Target: a lattice parameter a of 3.59 Å for Fe3Co2Cu7 (P-4m2), within 0.01 Å. The pressure is varied. Runs use PBEsol in GPAW. Runs are available only at 0, 4, 8 and 16 GPa.

The first run is at 8 GPa. It gives 3.55 Å.

Current value: too low. It is known that pressure usually shortens the lattice parameters. That points to 0 GPa, which gives 3.59 Å.

That is close enough to 3.59 Å. Search done after two runs.